Target: a volume per atom of 27.163 Å³ for In2AsP (Pmn2_1), within 0.008 Å³. Parameter: strain along [100] under uniaxial stress. Method: GFN1-xTB in tblite 0.8.0. Only the settings -1, -0.5, 0, +0.5 and +1 % can be run.

Run 1 at 0 % gives 27.254 Å³. The current result is too high. Since stretching a crystal usually gives it more volume, the next run uses −1 %, on the side this indicates. It gives 27.166 Å³. The deviation from the target is within the tolerance, which ends the search.